This search covers 14 crystals of space group P6_3/mmc. The goal is a mean nearest-neighbour distance of 1.4664 Å, within 0.0200 Å. Each candidate is calculated in turn with HSE06 in the unnamed code. For every candidate, the mean atomic mass is already available. The list follows.

| candidate | mean atomic mass (u) |
|---|---|
| Ta2Al3Pt | 106.3 |
| ZrInNi2 | 80.9 |
| Ti3Ag | 62.9 |
| LaZnSi | 77.5 |
| Ti2Sn | 71.5 |
| MoN | 55.0 |
| Ru3W | 121.8 |
| Ni3Sb | 74.5 |
| CaCuP | 44.9 |
| Cr3Sn | 68.7 |
| MgCN2 | 16.1 |
| BaNiS3 | 58.4 |
| Ti2S | 42.6 |
| Sc2GaC | 42.9 |

For crystals of space group P6_3/mmc, earlier data link mean atomic mass and mean nearest-neighbour distance. A higher mean atomic mass mostly comes with a larger mean nearest-neighbour distance. The search follows this link.

The first candidate is CaCuP. Its mean nearest-neighbour distance comes out as 2.5772 Å. This lies above the target. Next is Ti2S, whose mean atomic mass is lower, at 42.6 u. Its result is 2.4531 Å. This is too high. So a crystal with a lower mean atomic mass is next: MgCN2, with 16.1 u. It gives 1.4650 Å. This crystal meets the target. No further candidates were checked.